Among 13 crystals that contain arsenic, we seek a crystal whose band gap equals 0.35 eV to within 0.07 eV. Candidates are calculated one after the other with r2SCAN, using GPAW. All calculations use structures relaxed beforehand with PBEsol.

The candidates are listed below with their mean atomic mass, which is known beforehand.

```json
[
  {"candidate": "AlIn2As3", "structure": "P-3m1", "mean atomic mass (u)": 80.23},
  {"candidate": "AlInBiAs", "structure": "Pmm2", "mean atomic mass (u)": 106.43},
  {"candidate": "AlGa2As2P", "structure": "Imm2", "mean atomic mass (u)": 57.87},
  {"candidate": "Al2In3As3P2", "structure": "Cm", "mean atomic mass (u)": 68.51},
  {"candidate": "LiScAs2O7", "structure": "C2", "mean atomic mass (u)": 28.52},
  {"candidate": "AlGa2AsP2", "structure": "Imm2", "mean atomic mass (u)": 50.55},
  {"candidate": "K4AgAuAs2", "structure": "C2/m", "mean atomic mass (u)": 76.38},
  {"candidate": "Al4Ga2SbAs5", "structure": "P3m1", "mean atomic mass (u)": 61.98},
  {"candidate": "YAlGa2As4", "structure": "Pm", "mean atomic mass (u)": 69.38},
  {"candidate": "Ga3In3As2N4", "structure": "P3m1", "mean atomic mass (u)": 63.29},
  {"candidate": "AlAs", "structure": "zinc blende", "mean atomic mass (u)": 50.95},
  {"candidate": "Li4GaAu2As", "structure": "R3m", "mean atomic mass (u)": 70.79},
  {"candidate": "GaInAs2", "structure": "P-4m2", "mean atomic mass (u)": 83.60}
]
```

Earlier results for crystals that contain arsenic show that those with a higher mean atomic mass mostly have a smaller band gap. This guides the choice of the next candidate.

1. LiScAs2O7 is calculated first and gives 4.39 eV.
2. Too high a result calls for a higher mean atomic mass. The candidate GaInAs2, at 83.60 u, gives 0.34 eV.

This crystal is therefore the one sought, and the search ends.